Search over biaxial strain in the (001) plane for ZrTiGe2 (Pmma), target mean nearest-neighbour distance 2.769 Å within 0.005 Å, using PBE in GPAW. Runs are possible only at -2, -1, 0, +1 and +2 %.

Run 1, at 0 %, gives 2.718 Å. Because stretching a crystal usually moves its atoms apart and the current value is too low, +1 % is tried next. It gives 2.745 Å. A straight line through the last two runs reaches the target near +1.9 %. The nearest available setting is +2 %, which gives 2.772 Å. The target of 2.769 Å is met within tolerance, so the search stops here.